## Setting the biaxial strain in the (001) plane to reach a target mean nearest-neighbour distance in ZrTiO4 (Cmmm)

Using rigid-ion Morse in LAMMPS 22 Jul 2025, we searched for the biaxial strain in the (001) plane at which ZrTiO4 (Cmmm) has a mean nearest-neighbour distance of 2.02 Å, within 0.01 Å. Only 0, +1.2, +2.4 and +3.6 % are available as settings for the runs.

We started at +2.4 %. This gives 2.00 Å. The current result is too low. Because stretching a crystal usually moves its atoms apart, the search moved to +3.6 %, which gave 2.02 Å. This meets the target within the tolerance. The search required two runs.